I want to find the share of Al replaced by In at which AlBN2 (Cm) has a lattice parameter b of 2.792 Å, to within 0.004 Å. The runs use PBEsol in VASP. The setup allows runs at 0, 33.3, 66.7 and 100 %, with no settings in between or beyond these.

First run: at 33.3 %, the value is 2.738 Å. That is too low. With one run it is not yet clear which way to go, so a second run is made at 0 %. It gives 2.714 Å. The direction was wrong. On the other side, at 66.7 %, the value is 2.764 Å. The value changed the right way but not enough, so I go on to 100 %, which gives 2.791 Å. With this result inside the tolerance, the search is complete after four runs.